The aim was to find the biaxial strain in the (0001) plane at which HfTe2 (CdI2 type) has a volume per atom of 28.966 Å³, to within 0.080 Å³, using r2SCAN+D3(BJ) calculations in VASP. The available runs are restricted to -3.6, -2.4, -1.2 and 0 %, and intermediate settings were not computed.

We started at 0 %, which gives 30.688 Å³. So far the result is too high. Because stretching a crystal usually gives it more volume, the search continued with -2.4 % and obtained 29.563 Å³. From a straight line through the two latest points, the target should lie at about -3.7 %. The closest setting, -3.6 %, gives 29.014 Å³. This is within the tolerance, which ends the search after three runs.